Selecting among point defects in crystals that contain hafnium by maximum gap near the Fermi level

Among 10 point defects in crystals that contain hafnium, we look for one with a maximum gap near the Fermi level of 0.695 eV, to within 0.020 eV. Candidates are calculated one after another with PBE+D3(BJ) in VASP 6.6.1. Earlier calculations give the change in volume per atom of each candidate:

\begin{tabular}{lrrr}
\hline
candidate & crystal structure & defect & change in volume (\%) \\
\hline
ZrHfSe3S3 & Pm & O-doped, cell of 32 atoms & -0.37 \\
Zr2HfSeS5 & P3m1 & Br-doped, cell of 36 atoms & -0.05 \\
HfSnSe3S & P3m1 & 8.33\% Br & -0.11 \\
HfSn3SeS7 & Pm & In-doped, cell of 24 atoms & -0.59 \\
ZrHf3S8 & C2/m & 6.25\% Br & 0.83 \\
ZrHfSeS3 & P3m1 & Cl-doped, cell of 24 atoms & -1.03 \\
Hf2TiS6 & C2/m & I-doped, cell of 27 atoms & 3.59 \\
ZrHfS4 & C2/m & Nb-doped, cell of 36 atoms & -1.57 \\
HfSnS4 & P-3m1 & Se-doped, cell of 24 atoms & 0.81 \\
HfS2 & CdI2 type & Cl-doped, −3\% biaxial strain in the (0001) plane, cell of 27 atoms & 0.47 \\
\hline
\end{tabular}

Earlier results for point defects in crystals that contain hafnium show that those with a larger change in volume per atom mostly have a larger maximum gap near the Fermi level. This guides the choice of the next candidate.

1. For the first candidate, Nb-doped ZrHfS4, the result is 0.484 eV.
2. The value falls short of the target. A crystal with a larger change in volume per atom is next, Br-doped Zr2HfSeS5 with -0.05 %, and it gives 0.504 eV.
3. Below the target: the next choice is ZrHf3S8 with 6.25% Br, with a larger change in volume per atom of 0.83 %, giving 0.706 eV.

That meets the tolerance. The search ends here after three runs.